For RuGe (P2_13), the pressure was sought at which the volume per atom equals 14.47 Å³ to within 0.03 Å³, using the chgnet package with CHGNet 0.3.0. Runs can be carried out at 0, 1.5, 3 and 6 GPa and at no other settings.

The search was started at 1.5 GPa, where a value of 14.35 Å³ was obtained. Because pressure lowers the volume per atom, a result that is too low indicates on which side the next setting lies. 0 GPa was therefore run, giving 14.46 Å³. The target of 14.47 Å³ is thereby met within the tolerance, and the search was stopped.